Matching a target density within a set of crystals of space group P-43m

The task is to find, among 8 crystals of space group P-43m, a crystal with a density of 5.7 g/cm³ within 0.1 g/cm³. We calculate one candidate after another with LDA, using Quantum ESPRESSO. We already know the mean atomic mass of all candidates, as the following table shows.

```
candidate  mean atomic mass (u)
ScB3N4                     16.7
MgCd3Se4                   84.7
Al4As3N                    43.3
Ti3SnC4                    38.8
ScGa3N4                    38.8
Al3AsN4                    26.5
ScAl3N4                    22.7
BeCd3Te4                  107.1
```

For crystals of space group P-43m, earlier results link a higher mean atomic mass to a higher density in most cases, and this guides the choice.

The search opens with BeCd3Te4, which gives 6.0 g/cm³.

With the result above the target, we turn to a lower mean atomic mass. The candidate Al4As3N has a mean atomic mass of 43.3 u and gives 3.9 g/cm³.

This is below the target, so we pick a crystal with a higher mean atomic mass next: MgCd3Se4, with a mean atomic mass of 84.7 u. It gives 5.3 g/cm³.

For the target of 5.7 g/cm³, the rule and the results so far narrow the mean atomic mass to the range between 84.7 u and 107.1 u. None of the remaining candidates lies in that range, so the search finds no crystal. BeCd3Te4's value of 6.0 g/cm³ is the closest I obtain.